**Sr2TiO4 (I4/mmm): setting the minimum direct gap by means of the strain along [110] under uniaxial stress**

A search was made for the strain along [110] under uniaxial stress at which the minimum direct gap of Sr2TiO4 (I4/mmm) equals 3.351 eV to within 0.006 eV, using HSE03 as implemented in VASP 6.6.1. The atomic positions and cell shapes had been optimized beforehand with PBEsol. Calculations are available only at 0, +1.5, +3 and +4.5 %, so the search is confined to these settings.

The search begins at +3 %, where the value is 3.290 eV. This is too low, and a single run does not show in which direction to move, so a second calculation is made at +1.5 %. It gives 3.337 eV. Since the change was in the right direction but too small, a run at 0 % follows, which gives 3.354 eV. That result falls within the tolerance, which brought the search to an end.